The biaxial strain in the (11-20) plane at which the volume per atom of CrInO3 (R3c) reaches 11.15 Å³, within 0.03 Å³, was determined from PBE calculations performed with GPAW 26.7.0. The available settings are restricted to -2, -1, 0, +1 and +2 %.

A first run at 0 % gave 11.28 Å³. The value obtained so far was too high. Since stretching a crystal usually gives it more volume, the search moved to -2 %, which gave 11.02 Å³. A straight line through the last two runs reaches the target at about -1.0 %. The nearest available setting, -1 %, gave 11.15 Å³. Agreement within the tolerance was thereby reached after three runs, and the search was ended.